We seek a crystal with an effective hole mass of 0.448 mₑ, within 0.060 mₑ, among 10 crystals of space group P-3m1. Each candidate is calculated in turn with WC, using FLEUR. The geometries used here come from an earlier relaxation with r2SCAN.

The table below lists the minimum direct gap for each candidate. These values come from earlier calculations.

| candidate | minimum direct gap (eV) |
|---|---|
| Sr2CaTe3 | 2.447 |
| Sr2CaSe3 | 2.747 |
| BeAl2C2 | 2.946 |
| LaYAl2O6 | 3.679 |
| Zr2As2S | 0.784 |
| MgZnO2 | 1.944 |
| LaLuAl2O6 | 3.641 |
| CaAl2C2 | 1.813 |
| LaAl2BiO6 | 2.467 |
| MgAl2C2 | 2.931 |

In crystals of space group P-3m1, the effective hole mass has mostly increased with the minimum direct gap in earlier results. The search relies on this tendency when choosing candidates.

1. First, LaAl2BiO6 is examined. Its effective hole mass is 1.974 mₑ.
2. The result is above the target. Moving to a smaller minimum direct gap leads to Zr2As2S, whose minimum direct gap is 0.784 eV. The calculation gives 0.259 mₑ.
3. Too low a value calls for a larger minimum direct gap. The candidate CaAl2C2, with 1.813 eV, is calculated next and gives 0.475 mₑ.

This crystal is therefore the one sought, and the search ends.